We wanted to find the biaxial strain in the (001) plane at which Ti4Al7Co (Imm2) had a volume per atom of 14.569 Å³, give or take 0.060 Å³. For that we ran PBE in Quantum ESPRESSO 7.5. Only the settings -4.5, -3, -1.5 and 0 % are admissible for the calculations.

We started at −1.5 % and got 15.060 Å³. At this point the value was too high. We knew that stretching a crystal usually gives it more volume, so we moved to −3 %, which gave 14.741 Å³.

We drew a straight line through the last two points, which hit the target near −3.8 %. We ran at −4.5 %, the closest setting we had, and got 14.417 Å³. In the end no setting worked. The target of 14.569 Å³ lay between the results for −4.5 % and −3 %, which were neighbours, but neither result fell within the tolerance. The closer one was −4.5 %, with 14.417 Å³. A straight line between the two results reached the target at about −3.8 %.